Calculations with PBE+D3 in GPAW are run on 11 crystals that contain silicon in turn. The aim is a band gap of 2.03 eV. The tolerance is 0.20 eV. Structure relaxation was done in a separate step with PBEsol. The search uses the known mean atomic mass of each candidate, given below.

| candidate | structure | mean atomic mass (u) |
|---|---|---|
| Si3N4 | P31c | 20 |
| SiO2 | P3_221 | 20 |
| SiGePb2O8 | P3 | 54 |
| SiGeSnSe6 | P2 | 77 |
| Mg2ZnAl2Si3N8 | Pm | 23 |
| SiO2 | P4_12_12 | 20 |
| SnSiO4 | Pmn2_1 | 35 |
| SiC | Cm | 20 |
| Mg3Al2Si3N8 | Pm | 20 |
| SnSiO4 | C2 | 35 |
| SiO2 | P2_13 | 20 |

Among crystals that contain silicon, a higher mean atomic mass mostly goes with a smaller band gap. The search uses this to choose the next candidate.

Candidate one is Si3N4. It yields 4.71 eV. The value is too high. SnSiO4 (Pmn2_1) is calculated next, because its mean atomic mass of 35 u is higher. The result is 2.08 eV. The sought crystal has been found. No further candidates are checked.